## Finding the biaxial strain in the (001) plane that gives CdF2 (fluorite) a target static permittivity

We look for the biaxial strain in the (001) plane that brings the static permittivity of CdF2 (fluorite) to 7.8, with a tolerance of 0.1. Each run uses PBEsol in the unnamed plane-wave code. For this task, you pick your runs from -3.6, -2.4, -1.2 and 0 % and from nothing else.

You start at 0 % and obtain 8.8. The first value is too high, and the setting behind it already lies at the edge of the range. The remaining candidates all lie on one side, and -1.2 % comes next. It yields 8.3.

A linear estimate from the last two runs points to about -2.4 %. You take the closest setting, -2.4 %, and get 8.0. A straight line through the last two runs reaches the target at about -3.2 %. The nearest available setting is -3.6 %, which gives 7.8. With this result the search is complete.